We look for a mean nearest-neighbour distance of 1.89 Å, within 0.03 Å, among 10 crystals of space group C2/m. Each candidate is calculated in turn with AM05 in SIESTA 5.4.2.

Each candidate's mean atomic mass is known beforehand:

```
candidate,mean atomic mass (u)
YTaO4,55.64
ZrNbN2,53.04
LaTaO4,63.98
Al2O3,20.39
Hf5C5O2,82.04
SrCaCd4Sb4,106.44
YSc2Cu3O6,38.79
ScTaO4,48.32
ZrMo5N6,54.58
Y2AlSi2Pb,78.03
```

Earlier results for crystals of space group C2/m show that those with a higher mean atomic mass mostly have a larger mean nearest-neighbour distance. This guides the choice of the next candidate.

The search begins with ZrNbN2, whose mean nearest-neighbour distance is 2.22 Å.

Since the value lies above the target, we take Al2O3, whose mean atomic mass is lower at 20.39 u. Its result is 1.80 Å.

The value falls short, so the next choice is YSc2Cu3O6, with a higher mean atomic mass of 38.79 u. It comes out at 1.91 Å.

This crystal is the one that was looked for, so the search stops here.